I looked for a density of 4.7 g/cm³, within 0.2 g/cm³, among 12 crystals of space group P4/mbm. Each candidate was calculated in turn, using SevenNet-0 in SevenNet. Each candidate's mean atomic mass was already available:

```
candidate,mean atomic mass (u)
V3B2,34.89
Sr2HfTiO6,49.76
Ta3B2,112.89
Gd2MgGe2,96.81
Sr2ZrSnO6,48.12
LaB2C2,36.91
Sr2NiTeO6,45.75
Rb2ClF,56.35
CeB2C2,37.15
Sc2AlSi2,34.61
Nb3B2,60.07
Sr2ZrTiO6,41.03
```

Earlier results help here. For crystals of space group P4/mbm, those with a higher mean atomic mass mostly show a higher density. So the mean atomic mass guides the search.

The first run was for Ta3B2. It gave a density of 14.7 g/cm³.

The value was too high, so the next candidate needed a lower mean atomic mass. V3B2 has 34.89 u. Its result was 5.8 g/cm³.

Too high. Next was Sc2AlSi2, with a lower mean atomic mass of 34.61 u. The result was 3.3 g/cm³.

I stopped the search after three runs. We were aiming at 4.7 g/cm³, and the crystal did not turn up. From the results and the search rule, its mean atomic mass should be between 34.61 u and 34.89 u. There is no untried candidate in that range. The nearest result was for V3B2, at 5.8 g/cm³.